This search concerns SnSiO4 (P2). We want its volume per atom to come to 14.95 Å³, within 0.02 Å³, by choosing the strain along [010] under uniaxial stress. Each setting is calculated with rigid-ion Morse in LAMMPS. The calculations can be done only at -2, -1, 0, +1 and +2 %.

We begin with 0 %. This gives 14.75 Å³.

So far the result is too low. Since stretching a crystal usually gives it more volume, we move to +2 %. The result is 14.95 Å³. The value lies within the tolerance. We stop after two runs.